Finding the share of As replaced by Bi that gives YAs (rock salt) a target volume per atom

Find the share of As replaced by Bi for which the volume per atom of YAs (rock salt) is 28.713 Å³, to within 0.300 Å³. The volume per atom comes from PBEsol calculations in VASP 6.6.1. The available settings are 0, 25, 50, 75 and 100 %. There are no runs at any other setting.

The first run is at 100 % and gives 30.325 Å³. We started at one end of the settings and landed too high. So the search continues on the only side left, with 50 %, giving 27.133 Å³. On a straight line through the last two results, the target sits at about 75 %. At 75 %, the nearest setting, we get 28.752 Å³. Inside the tolerance. The search finishes after three runs.